The question is which of 13 crystals that contain niobium has a formation energy of −2.74 eV/atom, within 0.10 eV/atom. It is answered by calculating the formation energy of the candidates one by one, with r2SCAN+D3(BJ)-ATM in the unnamed code. Earlier calculations have provided the mean nearest-neighbour distance of all candidates. They are collected in the following table.

<table>
<tr><th>candidate</th><th>structure</th><th>mean nearest-neighbour distance (Å)</th></tr>
<tr><td>NbGaO4</td><td>P2/c</td><td>1.914</td></tr>
<tr><td>Ba2NbBiO6</td><td>P4/mmm</td><td>2.249</td></tr>
<tr><td>NbBr4</td><td>C2/m</td><td>2.535</td></tr>
<tr><td>KNbO3</td><td>cubic perovskite</td><td>2.160</td></tr>
<tr><td>NbWSeS3</td><td>P3m1</td><td>2.460</td></tr>
<tr><td>Sr2NbGaO6</td><td>Fm-3m</td><td>2.130</td></tr>
<tr><td>NbSbO4</td><td>P2_1/c</td><td>1.916</td></tr>
<tr><td>NbSiAs</td><td>P4/nmm</td><td>2.603</td></tr>
<tr><td>Nb3Mo3C2N4</td><td>P-3m1</td><td>2.201</td></tr>
<tr><td>Ba2NbAlO6</td><td>P4/mmm</td><td>2.131</td></tr>
<tr><td>NbAlO4</td><td>P-1</td><td>1.794</td></tr>
<tr><td>NbMo3N4</td><td>P4/mmm</td><td>2.152</td></tr>
<tr><td>Nb2AsP</td><td>Pc</td><td>2.557</td></tr>
</table>

For crystals that contain niobium, the mean nearest-neighbour distance and the formation energy have mostly risen together in earlier results: a larger mean nearest-neighbour distance went with a higher formation energy. The next candidate is chosen on this basis.

The first candidate is NbWSeS3, for which a formation energy of −1.04 eV/atom is obtained. The value is too high. The next candidate is therefore Sr2NbGaO6, whose mean nearest-neighbour distance of 2.130 Å is smaller, and −3.02 eV/atom is found for it. A straight line through the last two results puts the target at a mean nearest-neighbour distance of about 2.177 Å. Of the remaining candidates, KNbO3 comes nearest, with 2.160 Å, and gives −2.80 eV/atom. This result lies within the tolerance, and the search among the crystals is stopped here after three runs.